At which share of Al replaced by In does the lattice parameter a of AlF3 (ReO3 type) come to 5.091 Å, within 0.040 Å? This was answered with PBEsol calculations in VASP. Runs were possible only at 0, 33.3, 66.7 and 100 %.

At 100 %, the first run gave 5.861 Å. Since the opening run sat at the edge of the available settings and came out too high, only one direction was left to search. 66.7 % followed and returned 5.588 Å. A linear estimate from the last two runs put the target near 6 %. The run at 0 %, the closest setting available, gave 5.104 Å. The result fell inside the tolerance, so no further runs were made. The search took three runs.

Below is the full sequence of runs, given in the order they were performed.

| share replaced (%) | a (Å) |
|---|---|
| 100 | 5.861 |
| 66.7 | 5.588 |
| 0 | 5.104 |